# Locating a crystal with a specified minimum direct gap among crystals that contain lithium

This search aimed to find, among 8 crystals that contain lithium, one whose minimum direct gap came within 0.300 eV of 8.308 eV. Each candidate was calculated in turn with r2SCAN using the unnamed plane-wave code.

Values of the volume per atom for all candidates came from earlier calculations and are shown below.

```
candidate  structure  volume per atom (Å³)
LiYRhSb        F-43m                 18.14
LiTaO3           R3c                 10.51
Li9BiSb2        Immm                 17.94
Li2SiF6         P321                  9.63
LiNbSe3          R3c                 22.49
LiLuRhSb       F-43m                 17.41
LiIO3           P6_3                 13.36
LiScRhSb       F-43m                 16.44
```

In selecting candidates, I relied on the trend found earlier for crystals that contain lithium: those with a larger volume per atom mostly showed a smaller minimum direct gap. First, LiNbSe3 was calculated, with a result of 1.043 eV. This was too low, so a crystal with a smaller volume per atom was tried next: LiIO3, with a volume per atom of 13.36 Å³. It gave 4.379 eV. The value fell short of the target, and Li2SiF6, whose volume per atom of 9.63 Å³ was smaller, was calculated next. It gave 9.581 eV. A straight line through the last two results placed the target at a volume per atom of about 10.54 Å³. Of the remaining candidates, LiTaO3 came nearest, with 10.51 Å³, and gave 4.381 eV. No candidate was found to meet the requirement. From the computed values and the search rule, the volume per atom of the wanted crystal was expected to lie between 9.63 Å³ and 10.51 Å³. None of the candidates not yet calculated fell there. The best result remained 9.581 eV, obtained for Li2SiF6, after four runs in total.